This search targets a median optical transition energy of 3.357 eV, within 0.010 eV, for CdGeP2 (I-42d), varying the biaxial strain in the (110) plane. All runs use LDA in VASP 6.6.1. The geometries used here had been relaxed with HSE06. Runs can be performed at 0, +0.8, +1.6 and +2.4 %, and at no other setting.

Run 1 is made at 0 % and gives 3.410 eV. The first run used the extreme setting at one end of the available range, and its value was already too high. Only settings on one side of it could therefore bring the value down, and the next run used +0.8 %, which gave 3.351 eV.

The deviation from the target is within the tolerance. The search therefore ends. By interpolation between the runs, the value 3.357 eV corresponds to about +0.719 %.